### Screening crystals that contain magnesium for a target minimum direct gap

This page tracks a search through 12 crystals that contain magnesium for a minimum direct gap of 2.351 eV within 0.200 eV, with each candidate calculated separately in Quantum ESPRESSO at the r2SCAN level. Structure relaxation was done separately with PBE before the calculations shown here.

The mean atomic mass is already known for every candidate and is listed below.

| candidate | structure | mean atomic mass (u) |
|---|---|---|
| LiMgN | half-Heusler | 15.1 |
| MgZnO2 | Pmn2_1 | 30.4 |
| MgSiP2 | Pna2_1 | 28.6 |
| Mg2ZnCdO4 | Pm | 36.3 |
| SrMgZnN2 | P2/c | 41.1 |
| MgSiN2 | R-3m | 20.1 |
| MgZn3O4 | Pm | 35.6 |
| Mg3ZnO4 | Cmmm | 25.3 |
| LaMg2TaO6 | R-3 | 46.4 |
| BaMgC2O6 | R-3m | 28.2 |
| MgF2 | fluorite | 20.8 |
| MgZn2O3 | P3m1 | 33.8 |

The choice is guided by a pattern seen in earlier results for crystals that contain magnesium: a higher mean atomic mass mostly comes with a smaller minimum direct gap.

Starting with Mg3ZnO4, the minimum direct gap is 3.959 eV. Because the result is too high, we choose MgZn2O3 next, whose mean atomic mass of 33.8 u is higher. Its value is 1.644 eV. A linear estimate based on the last two results points to a mean atomic mass of about 31.2 u. Among the candidates still open, MgZnO2 (30.4 u) is nearest, giving 2.311 eV. That matches the target of 2.351 eV closely enough, and this crystal is the one the search was after.